Question: which biaxial strain in the (001) plane brings the c-axis phonon-limited resistivity at 300 K of Rh (fcc) to 5.15 μΩ cm, within 0.05 μΩ cm? Method: r2SCAN in the unnamed plane-wave code. The settings that can be computed are -1.6, -0.8, +0.8 and +1.6 %.

The search starts at −0.8 %. The result there is 4.29 μΩ cm. Too low. A single run cannot show the direction, so −1.6 % is tried next. It gives 4.13 μΩ cm. The value moved away from the target. The search turns to +0.8 %, on the other side. The result is 4.79 μΩ cm. A straight line through the last two runs reaches the target at about +2.11 %. The nearest available setting is +1.6 %. It gives 5.14 μΩ cm. This is within the tolerance of the target. The search ends.

The complete set of runs is tabulated here in sequence.

```
strain (%)  c-axis phonon-limited resistivity at 300 K (μΩ cm)
−0.8                                                      4.29
−1.6                                                      4.13
0.8                                                       4.79
1.6                                                       5.14
```